The objective was a maximum atomic spin moment of 0.80 μB (tolerance 0.01 μB) for BaRuO3 (cubic perovskite), adjusted through the pressure. Runs were done in VASP with optB86b-vdW. All calculations used structures previously relaxed at the PBEsol level. Runs were possible only at 2, 4, 6 and 8 GPa.

The search started at 8 GPa, which gave 0.71 μB. Since the first run was already at the limit of the range and gave too low a value, the remaining settings all lay in one direction. 4 GPa was selected next. Result: 0.76 μB. A linear estimate from the last two results put the target at about 0.8 GPa. The run was made at 2 GPa, the closest setting, and gave 0.80 μB. This satisfied the target value, 0.80 μB, within the tolerance. The search was stopped after three runs.

All runs from the steps above were collected in the table below, earliest first.

| pressure (GPa) | max. spin moment of an atom (μB) |
|---|---|
| 8 | 0.71 |
| 4 | 0.76 |
| 2 | 0.80 |